To establish the strain along [001] under uniaxial stress that gives Ta3Nb2VAs3P3 (C2) a density of 9.11 g/cm³ (tolerance 0.01 g/cm³), a series of r2SCAN calculations was performed with VASP. Runs are available at 0, +1.5, +3 and +4.5 % and at no other settings.

The first run was performed at 0 % and gave 9.32 g/cm³.

The current result was too high, and given that stretching a crystal usually lowers its density, the appropriate next setting was +3 %. This run returned 9.18 g/cm³.

A linear estimate based on the last two runs places the target near +4.5 %. We therefore calculated at +4.5 %, the closest available setting, and obtained 9.11 g/cm³.

With this value inside the tolerance, the search was concluded.